The target is a maximum atomic spin moment of 1.18 μB, within 0.02 μB, and the candidates are 9 crystals that contain vanadium. Calculations with PBE+D3(BJ) in GPAW are run for one of them at a time. Before choosing, we list the volume per atom of each candidate, which earlier calculations have already provided.

```json
[
  {"candidate": "HfTaVSe6 (P3m1)", "volume per atom (Å³)": 21.37},
  {"candidate": "NbV3Se4S4 (P3m1)", "volume per atom (Å³)": 18.43},
  {"candidate": "VSn2Se6 (P-3m1)", "volume per atom (Å³)": 23.33},
  {"candidate": "Ti2VSnSe8 (P-3m1)", "volume per atom (Å³)": 21.45},
  {"candidate": "Hf2VSnSe8 (P-3m1)", "volume per atom (Å³)": 23.29},
  {"candidate": "VPBr (P6_3mc)", "volume per atom (Å³)": 18.15},
  {"candidate": "V2TeSe3 (P3m1)", "volume per atom (Å³)": 20.02},
  {"candidate": "Zr2VSnSe8 (P-3m1)", "volume per atom (Å³)": 23.19},
  {"candidate": "Hf3V2Se10 (P-3m1)", "volume per atom (Å³)": 22.08}
]
```

For crystals that contain vanadium, earlier results suggest that where the volume per atom is larger, the maximum atomic spin moment is mostly larger as well. That points us toward the next candidate.

For VPBr, the first candidate, the maximum atomic spin moment is 0.31 μB. The result falls short of the target. Next comes Zr2VSnSe8, with a larger volume per atom of 23.19 Å³, and it gives 1.31 μB. Treating the last two results as lying on a straight line, we expect the target near a volume per atom of 22.53 Å³. We take Hf3V2Se10, whose volume per atom of 22.08 Å³ is closest, and get 1.23 μB. A straight line through the last two results puts the target at a volume per atom of about 21.39 Å³. Of the remaining candidates, HfTaVSe6 comes nearest (21.37 Å³), and it gives 1.17 μB. This is the crystal we were looking for, and the search ends here.